Using MACE with MACE-MPA-0, we search for the share of Ir replaced by Pt that brings the formation energy of Ti2Co3Ir3 (R-3m) to -0.5001 eV/atom within 0.0050 eV/atom. The accessible settings are restricted to 0, 33.3, 66.7 and 100 %.

We start at 0 % and obtain -0.4617 eV/atom.

The opening run at the edge of the range produced a value that is too high. With one side excluded, the search continues at 66.7 %, which yields -0.5353 eV/atom.

Drawing a straight line through the last two results points to about 35 %. The run at 33.3 %, closest to this, gives -0.4977 eV/atom.

No further adjustment is required, as this result meets the tolerance.